## Searching crystals that contain aluminium for a wanted band gap

Take 11 crystals that contain aluminium. We look for a band gap of 4.3 eV, with a tolerance of 0.2 eV. We calculate one crystal after another with PBE in VASP 6.6.1. The geometries were fixed in advance. They had been relaxed with PBEsol. Each candidate comes with a known mean atomic mass. The table shows these values.

\begin{tabular}{lr}
\hline
candidate & mean atomic mass (u) \\
\hline
Al2O3 (R-3c) & 20.4 \\
Sc2AlGaO6 (R3) & 28.3 \\
Al4GaIn2BN8 (Cm) & 33.1 \\
Al4CuRu (R-3m) & 45.4 \\
YAlSi (Cmcm) & 48.0 \\
Al3BP4 (P-43m) & 27.0 \\
Sc2AlInN4 (Pmmm) & 36.0 \\
AlGaS3 (Cm) & 38.6 \\
Al2PN (R3m) & 24.7 \\
Y2AlCoO6 (P-6m2) & 36.0 \\
LaY3Al4O12 (Im-3m) & 35.3 \\
\hline
\end{tabular}

Earlier results for crystals that contain aluminium show a trend. Those with a higher mean atomic mass mostly have a smaller band gap. We use this to guide the choice.

1. The search begins with LaY3Al4O12. Its band gap is 3.0 eV.
2. The result is too low, so the next mean atomic mass should be lower. Sc2AlGaO6 has 28.3 u. It gives 4.3 eV.

This is close enough to 4.3 eV. So this crystal is the one we wanted.